The aim here is to find the pressure at which AgW (CsCl type) attains a volume per atom of 16.18 Å³, to within 0.05 Å³. The answer comes from calculations with MACE-MPA-0, run in MACE. Calculations are available only at the following settings: 0, 3, 6, 9 and 12 GPa.

The first run, at 3 GPa, gives 16.45 Å³. It is well established that pressure lowers the volume per atom. As the current result was too high, the setting 9 GPa was the sensible next choice, and it returned 15.97 Å³. Drawing a straight line through the last two points places the target near 6.4 GPa. The run is made at 6 GPa, the nearest possible setting, and returns 16.20 Å³. The result falls within the tolerance, which concludes the search.